Finding the biaxial strain in the (0001) plane that gives Pb4TeSe2S (R3m) a set strain normal to the plane

We want the biaxial strain in the (0001) plane at which the strain normal to the plane of Pb4TeSe2S (R3m) reaches 1.12 %, within 0.10 %. PET-OMat-S calculations in UPET answer this. Our data set gives results at -1, -0.5, +0.5 and +1 % only.

At -0.5 % the calculation gives 0.55 %. Physics points the way here: a crystal that is stretched in a plane usually gets thinner across it. With the value too low, we pick -1 %. The result is 1.13 %. This lies within the tolerance of the target, so the search ends.